The target here is a mean nearest-neighbour distance of 2.1167 Å for SrTiO3 (cubic perovskite), accepted within 0.0010 Å. Runs at different values of the strain along [111] under uniaxial stress are calculated with rigid-ion Morse in LAMMPS 22 Jul 2025 until one meets it. Calculations are possible at -1.6, -0.8, 0, +0.8 and +1.6 %. Settings in between these values are not covered.

A first run is made at 0 %. It gives 2.1238 Å. Because stretching a crystal usually moves its atoms apart, and the value so far is too high, the workflow moves to -1.6 %. This run gives 2.1138 Å. A linear estimate from the last two results places the target near -1.14 %. The next run is therefore at -0.8 %, the closest setting available, and it gives 2.1187 Å. No available setting meets the tolerance. The neighbouring settings -1.6 % and -0.8 % give results on either side of 2.1167 Å, and of the two, -0.8 % comes closest with 2.1187 Å. Interpolating linearly between them places the target near -1.13 %.